Target mean nearest-neighbour distance within crystals of space group Pmm2 that contain oxygen

Which of these 14 crystals of space group Pmm2 that contain oxygen has a mean nearest-neighbour distance of 2.22 Å, give or take 0.01 Å? We work through them one by one with PBEsol runs in VASP 6.6.1. We already have the mean atomic mass for all candidates, listed here:

```
candidate,mean atomic mass (u)
Mg2ZrSiO6,26.39
Ca2TiSnO6,34.27
NaScZr2O6,34.64
CrWO6,41.48
Ba2LaInCu2O7,59.04
BaCaZr2O6,45.59
InCuSn2O6,51.18
TiWO5,44.53
ZrHfSe2O2,76.61
TiAlSb2O6,41.44
ZrTiGe2O6,38.03
CaSn2PbO6,58.07
Ba2LaTaO6,69.05
ScAuSn2O6,57.53
```

In earlier results for crystals of space group Pmm2 that contain oxygen, those with a higher mean atomic mass mostly showed a larger mean nearest-neighbour distance. So we lean on the mean atomic mass when choosing.

Starting with InCuSn2O6: 2.01 Å.

That falls short. Trying a higher mean atomic mass with Ba2LaTaO6 (69.05 u) gives 2.13 Å.

Too low, so we chose ZrHfSe2O2, with a higher mean atomic mass of 76.61 u. It gives 2.22 Å.

That settles it: this is the crystal we were looking for.